The task is to find the strain along [11-20] under uniaxial stress at which ZnS (wurtzite) has a band gap of 2.543 eV, within 0.008 eV. Each trial is a PBEsol+D3(BJ) calculation in SIESTA. The calculations can be carried out only at the following settings: -3.6, -2.4, -1.2 and 0 %.

The first run, at -2.4 %, gives 2.441 eV. This is too low, and a single run cannot tell us which way to go, so a second run is made at -3.6 %. It gives 2.376 eV.

Drawing a straight line through the two most recent results, we expect the target near -0.5 %. We therefore run at 0 %, the closest setting to hand, and obtain 2.542 eV. The value is now close enough to 2.543 eV, and no further runs are needed.

The runs described above are listed in the table below, in the order in which they were carried out.

```
strain (%)  band gap (eV)
-2.4                2.441
-3.6                2.376
0                   2.542
```